## Tuning the density of LaAs (rock salt) by biaxial strain in the (001) plane

The question is at which biaxial strain in the (001) plane the density of LaAs (rock salt) reaches 5.535 g/cm³, within 0.020 g/cm³. We answer it with PBE calculations in GPAW. The runs can only be carried out at the following settings: 0, +1.5, +3 and +4.5 %.

At 0 %, the first calculation gives 5.973 g/cm³. Known from physics: stretching a crystal usually lowers its density. With the current value too high, the search moves to +1.5 % and obtains 5.824 g/cm³. From a linear estimate through the two most recent runs, the target should lie at about +4.4 %. The next run is at +4.5 %, the nearest available setting, and gives 5.544 g/cm³. This is within tolerance. The answer is +4.5 %, where the value is 5.544 g/cm³ (target 5.535 g/cm³, three runs in total).